The question is which biaxial strain in the (001) plane gives BaCaSn2O6 (P4/mmm) a band gap of 1.31 eV, allowing 0.03 eV. It is settled by LDA calculations in SIESTA 5.4.2. The data cover the settings -2.4, -1.6, -0.8 and 0 % and no others.

The search begins at -2.4 %, with a result of 1.70 eV. Too high a value at the very first setting, which lies at one end of the range, leaves settings on one side only. Of these, -1.6 % is tried next and gives 1.55 eV. The last two runs, joined by a straight line, point to roughly -0.32 %. 0 % is the closest setting available and yields 1.24 eV. Since the results at -1.6 % and 0 % lie on either side of the target, -0.8 % is tried next, giving 1.40 eV. The target of 1.31 eV lies between the results for the neighbouring settings -0.8 % and 0 %, but neither result is within the tolerance. The closest is 0 %, with 1.24 eV. A straight line between the two results reaches the target at about -0.35 %.